Among 12 crystals of space group P-6m2, I looked for one with an elastic constant C11 of 230.3 GPa to within 20.0 GPa, running MACE-MPA-0 in MACE 0.3.16 on one candidate after the other.

Earlier calculations give the volume per atom for every candidate, listed below.

```
candidate   volume per atom (Å³)
Ga2InCuO4                 12.422
Zn3BiAs2P                 27.826
La2GaNi8Cu                14.835
Co2NiRu                   11.826
Li7Mg                     20.064
Al5Ni4Cu                  12.622
Zr2HfNbN4                 11.642
Sc2Zr2GaIn                21.533
Nb2WCN2                   10.737
TiMo2N3                    9.944
Na6CS                     21.999
Th2AlAu3                  23.066
```

For crystals of space group P-6m2, earlier results link a larger volume per atom to a lower elastic constant C11 in most cases. This is used to pick the next candidate. First up is Sc2Zr2GaIn. Its elastic constant C11 comes out at 140.4 GPa. The result is below the target, so I moved to a crystal with a smaller volume per atom, namely Li7Mg at 20.064 Å³. It gives 20.4 GPa. The value for Li7Mg went away from the target despite its volume per atom, so that property alone does not settle it. The search goes on from here. Since the value falls short, a candidate with a smaller volume per atom comes next. That is Al5Ni4Cu (12.622 Å³), which gives 177.2 GPa. A linear estimate from the last two points places the target near a volume per atom of 10.102 Å³. The nearest candidate left is TiMo2N3 (9.944 Å³), which gives 582.7 GPa. The straight line through the two most recent results crosses the target at a volume per atom of about 12.271 Å³. Ga2InCuO4, at 12.422 Å³, is the closest candidate left and gives 217.1 GPa. With this result inside the tolerance, the search is complete after five runs.